# Notes on biaxial strain in the (0001) plane and the target volume per atom of MgZn4O5 (R3m)

Target: a volume per atom of 12.16 Å³ for MgZn4O5 (R3m), within 0.02 Å³. To get there, the biaxial strain in the (0001) plane is changed and each run is calculated in Quantum ESPRESSO with PBE. Calculations are limited to -2.25, -1.5, -0.75 and 0 %.

Run 1, at 0 %, yields 12.29 Å³.

Stretching a crystal usually gives it more volume. With the value too high, that points to -0.75 % as the next setting. Result: 12.17 Å³.

This meets the target of 12.16 Å³. Search ends.